Calculations with PBE in VASP are used to find the share of Ge replaced by Sn at which the formation energy of ZnGeO3 (Ibam) equals -1.4933 eV/atom within 0.0100 eV/atom. The choice is limited to 0, 25, 50, 75 and 100 %, since calculations are possible at these settings and at no others.

At 0 %, the first calculation gives -1.5437 eV/atom.

Since the first run already used an end setting and fell short, the remaining candidates all lie on one side of it. Of these, 50 % was tried next and gave -1.4441 eV/atom.

By a straight line through the last two runs, the target lies at about 25 %. Taking the nearest setting, 25 %, the result is -1.4880 eV/atom.

That result is within the tolerance, and the search stops after three runs.

For reference, the runs described so far are listed below in the order of their execution.

| share replaced (%) | formation energy (eV/atom) |
|---|---|
| 0 | -1.5437 |
| 50 | -1.4441 |
| 25 | -1.4880 |